# Screening crystals of three elements for a specified maximum zone-centre phonon frequency without LO shift

The maximum zone-centre phonon frequency without LO shift of 11 crystals of three elements is calculated one candidate at a time, with PET-OMat-S in UPET 0.3.1, until one reaches 453.09 cm⁻¹ within 20.00 cm⁻¹. Known mean atomic mass of the candidates:

\begin{tabular}{lr}
\hline
candidate & mean atomic mass (u) \\
\hline
Al2Ga3P5 (R3m) & 41.8 \\
LaZrHf2 (Pmm2) & 146.8 \\
Sr2CuS3 (P-6) & 55.8 \\
WSnS4 (P-4m2) & 71.8 \\
Ti2CN (P4/mmm) & 30.4 \\
Ta2CoCu (P4/mmm) & 121.1 \\
Al2CoNi5 (I4/mmm) & 50.8 \\
Ti3WSi4 (Pm) & 55.0 \\
HfTiC2 (P6\_3mc) & 62.6 \\
Mn2TeS (P3m1) & 67.4 \\
TiMn2Ga5 (I4/mmm) & 63.3 \\
\hline
\end{tabular}

Among crystals of three elements, those with a higher mean atomic mass have mostly had a lower maximum zone-centre phonon frequency without LO shift in earlier results, and the search uses this.

The first candidate is Sr2CuS3, with a maximum zone-centre phonon frequency without LO shift of 326.35 cm⁻¹.

The result lies below the target, so Ti2CN is tried next, as its mean atomic mass is lower (30.4 u). It gives 608.59 cm⁻¹.

Following a linear estimate, the target should lie at a mean atomic mass of about 44.4 u. No remaining crystal is closer to this than Al2Ga3P5, at 41.8 u. Its result is 455.37 cm⁻¹.

That is close enough to the target, and this crystal is the one looked for.